Among 15 crystals that contain yttrium, the task is to find one with an effective electron mass of 0.47 mₑ, within 0.02 mₑ. Candidates were run with PBE in FLEUR, one by one. Be aware that the structures were not relaxed with the same method. The relaxation was done earlier with PBEsol.

Below, each candidate is listed with its band gap as found in earlier calculations.

```
candidate                 band gap (eV)
YAlO3 (cubic perovskite)          2.888
LaYAl2O6 (P4/mmm)                 3.184
YScInN3 (P3m1)                    1.187
Y2Se2S (P-6m2)                    0.852
LuYO3 (I4/mcm)                    1.888
YSc2Al3N6 (C2/m)                  0.712
YClO (P4/nmm)                     4.985
LuYO3 (P3m1)                      4.282
YH2F (P4/mmm)                     2.507
YScGaN3 (P3m1)                    0.802
LuYSc2O6 (P4/mmm)                 2.512
Y2ScGaN4 (P4mm)                   0.366
YSc2AlN4 (Pm)                     1.619
YSc2Al2N5 (Immm)                  0.547
YGa2N3 (P-3m1)                    1.182
```

For crystals that contain yttrium, previous calculations suggest a simple rule: where the band gap is larger, the effective electron mass is mostly larger. The next candidate is picked accordingly.

Starting with YScGaN3, the calculated effective electron mass is 0.36 mₑ.

Too low, so we looked for a larger band gap. The choice is YSc2AlN4, whose band gap is 1.619 eV, and the result is 0.72 mₑ.

A straight line through the last two results puts the target at a band gap of about 1.052 eV. Of the crystals left, YGa2N3 comes nearest (1.182 eV), and it gives 0.31 mₑ.

The last two results, joined by a straight line, suggest a band gap of about 1.353 eV. The nearest candidate still available is YScInN3 at 1.187 eV. It gives 0.47 mₑ.

That matches the target of 0.47 mₑ, and the search ends with this crystal.